At which biaxial strain in the (001) plane does the density of Al2CuAgTe4 (P1) reach 4.96 g/cm³, to within 0.01 g/cm³? Calculations with SevenNet-0 in SevenNet answer the question. The available runs cover 0, +1, +2 and +3 % and nothing in between.

The first run, at 0 %, gives 5.11 g/cm³. It is known that stretching a crystal usually lowers its density. With the current value too high, the search moves to +1 % and obtains 5.06 g/cm³. A straight line through the last two runs reaches the target at about +3.0 %. The nearest available setting is +3 %, which gives 4.96 g/cm³. With the target reached within the tolerance, no further runs are needed. In total the search took three runs.